Task: among 12 crystals that contain oxygen, locate one whose band gap lies within 0.200 eV of 5.344 eV. Each candidate gets its own RPBE+D3 calculation in GPAW. We take structures that were relaxed beforehand with PBE, not with the method of these calculations. Each candidate comes with a known mean atomic mass, as follows:

| candidate | mean atomic mass (u) |
|---|---|
| KLaSn2O6 (Amm2) | 51.1 |
| NaLiCO3 (C2/m) | 15.0 |
| Mg2Al2O5 (P-1) | 20.3 |
| GaInCu2O4 (P-6m2) | 47.0 |
| LuAlO3 (I4/mcm) | 50.0 |
| CaBHO3 (P2_1/c) | 16.6 |
| GaAsO4 (P3_121) | 34.8 |
| AlGaO3 (R3c) | 28.9 |
| SrPbO3 (cubic perovskite) | 68.6 |
| RbHg2BO3F2 (R32) | 64.8 |
| SrPbO3 (Cmcm) | 68.6 |
| Mg2B2O5 (P-1) | 16.7 |

The choice follows a trend from earlier results: in crystals that contain oxygen, the mean atomic mass and band gap mostly move in opposite directions, so a higher mean atomic mass points to a smaller band gap.

1. First candidate: SrPbO3 (Cmcm). Its band gap comes out at 0.846 eV.
2. The result lies below the target. Next is Mg2B2O5, whose mean atomic mass is lower (16.7 u), and it yields 5.342 eV.

This is the crystal we want, and the search ends.